PET-OMat-S calculations in UPET 0.3.1 are run one candidate at a time to find which of 12 crystals that contain molybdenum has a shear modulus of 173.1 GPa, within 7.0 GPa. Values of the volume per atom from earlier calculations are collected below for all candidates.

| candidate | volume per atom (Å³) |
|---|---|
| Co6WMo (P-6m2) | 11.477 |
| CrMoC2 (P6_3/mmc) | 9.383 |
| Ni2Mo (Immm) | 12.270 |
| Ta2W3MoC6 (Cm) | 10.847 |
| ScTaMo4 (F-43m) | 17.602 |
| Mo2SiN (P4/mmm) | 13.058 |
| Ba2CuMoSe6 (I4/m) | 26.672 |
| TaWMoN3 (R3) | 10.506 |
| Al6CuRuMo (I4mm) | 17.233 |
| HfMoN (P3m1) | 13.777 |
| HfTi2MoO8 (P2) | 12.755 |
| Mo6PbSe4S4 (P-1) | 20.635 |

The choice is guided by earlier results for crystals that contain molybdenum: those with a larger volume per atom mostly have a lower shear modulus.

Starting with Al6CuRuMo, the shear modulus comes out as 27.0 GPa. CrMoC2 follows, as its volume per atom of 9.383 Å³ is smaller and the last result was too low. The result is 238.3 GPa. Using a straight line through the last two results, the target volume per atom is about 11.805 Å³. Among the remaining candidates Co6WMo is closest, at 11.477 Å³, and yields 132.0 GPa. Drawing a straight line through the last two results points to a volume per atom of about 10.667 Å³. TaWMoN3, with 10.506 Å³, is nearest among those left and gives 176.1 GPa. This meets the target: TaWMoN3 gives 176.1 GPa, after four runs.